Goal: among 10 crystals of two elements, find one with a maximum zone-centre phonon frequency without LO shift of 504.17 cm⁻¹ (tolerance 10.00 cm⁻¹). Each candidate is calculated separately in GPAW at the PBEsol level. The mean atomic mass, already known, is listed for each candidate:

```
candidate             mean atomic mass (u)
GaFe3 (Cu3Au type)                      59
YNi3 (Cu3Au type)                       66
MgAg (CsCl type)                        66
Na2Te (antifluorite)                    58
MnRu (CsCl type)                        78
Cd2Pb (antifluorite)                   144
LiLa (CsCl type)                        73
FeP2 (Pnnm)                             39
YB6 (Pm-3m)                             22
Si3Sn (R-3m)                            51
```

Guide for the choice: in earlier results for crystals of two elements, a higher mean atomic mass mostly comes with a lower maximum zone-centre phonon frequency without LO shift. Run 1 is MnRu. Result: 232.01 cm⁻¹. The result lies below the target. The next candidate therefore has a lower mean atomic mass: Si3Sn, at 51 u, which gives 502.52 cm⁻¹. This is the crystal that was looked for, so the search stops here.